The aim is to find the thickness of a film with (100) faces at which RbLiSe (P4/nmm) has a band gap of 2.90 eV, to within 0.02 eV. Each run uses HSE06 in VASP 6.6.1. Relaxation of the structures was done separately, with PBEsol, before the present calculations. Only the settings 6.8, 11.4, 16 and 20.5 Å can be computed.

A first calculation at 20.5 Å yields 3.01 eV. A value too high at the extreme setting leaves settings on one side only. Of these, 16 Å comes next. Its result is 2.97 eV. The target has not yet been reached in this direction, so 6.8 Å, further along, is tried next and gives 2.68 eV. The target is bracketed by the runs at 6.8 Å and 16 Å. The run at 11.4 Å, which lies between them, gives 2.90 eV. The search ends here, after four runs. The result is within the tolerance.